### Matching a required electron affinity within single layers

For 10 single layers, the electron affinity is computed one by one with HSE06@PBE using GPAW, until a value of 3.92 eV within 0.07 eV is found. The crystal structures were relaxed beforehand with LDA. In the following table, the band gap known from earlier calculations is shown for each candidate.

```
candidate  band gap (eV)
ZrHfN2Cl2           3.38
BiSb3Te6            1.09
PbTe                1.45
BiSb3Se6            1.00
HfSeS               1.42
BiSb3S6             1.23
BiSbS3              1.20
MgI2                4.61
WMo3Se2S6           2.39
ZnCd3Br8            4.69
```

In earlier results for single layers, the band gap and the electron affinity mostly change in opposite directions: a larger band gap is accompanied by a smaller electron affinity. The choice of candidates follows this trend.

The first crystal calculated is ZnCd3Br8, with an electron affinity of 3.10 eV. Too low a value calls for a smaller band gap, and ZrHfN2Cl2, with 3.38 eV, is calculated next, yielding 3.87 eV. This crystal is accordingly taken as the one that was looked for, and no further crystals are examined.